The mean nearest-neighbour distance of Mg3ZnO4 (Pm-3m) should come to 2.127 Å, give or take 0.001 Å. We vary the strain along [111] under uniaxial stress and compute the mean nearest-neighbour distance with PET-OMat-S in UPET 0.3.1. Calculations exist for -4.5, -3, -1.5 and 0 % and for no other settings.

Starting at -4.5 % yields 2.121 Å.

So far the result is too low. We know that stretching a crystal usually moves its atoms apart. This points to -3 %, which gives 2.127 Å. This lies within the tolerance of the target. The search took two runs.